The mean nearest-neighbour distance of Cr3WMo2N6 (Cm) as a function of strain along [010] under uniaxial stress

At which strain along [010] under uniaxial stress does the mean nearest-neighbour distance of Cr3WMo2N6 (Cm) reach 2.058 Å, within 0.001 Å? Calculations with SevenNet-l3i5 in SevenNet 0.13.0 are used to answer this. Calculations are available at -3, -2, -1 and 0 % and at no other settings.

A first calculation is made at -1 % and returns 2.055 Å.

With the current result too low, the next step follows from the fact that stretching a crystal usually moves its atoms apart. That step is 0 %, and its value is 2.058 Å. With this result inside the tolerance, the search stops here, having taken two runs.